Among 13 crystals of space group Pmm2, we searched for one with an estimated Vickers hardness of 6.51 GPa, within 0.30 GPa, calculating the estimated Vickers hardness with PET-OMAD-S in UPET for one candidate at a time.

The following table lists the candidates together with their bulk modulus, taken from earlier calculations.

| candidate | bulk modulus (GPa) |
|---|---|
| GaIn3Sb3P | 46.7 |
| Al4As3P | 70.8 |
| Si3Ge3SnC | 84.8 |
| Ga6Sb3AsP2 | 58.8 |
| InBAsP | 89.3 |
| Al4Sb2AsP | 61.0 |
| B4SbAs2P | 133.1 |
| Ga4Sb3P | 54.5 |
| Al4Sb3P | 56.3 |
| GeSn6C5 | 108.1 |
| In3BAs2P2 | 68.8 |
| AlGaSbP | 63.2 |
| GaIn3Sb2AsP | 49.9 |

The selection relied on a trend observed earlier for crystals of space group Pmm2: where the bulk modulus was higher, the estimated Vickers hardness was mostly higher as well.

We began with In3BAs2P2, which gave 5.04 GPa. As the result was too low, Si3Ge3SnC followed, with a higher bulk modulus of 84.8 GPa. It gave 6.46 GPa. This crystal was therefore identified as the one sought, and the search ended after two runs.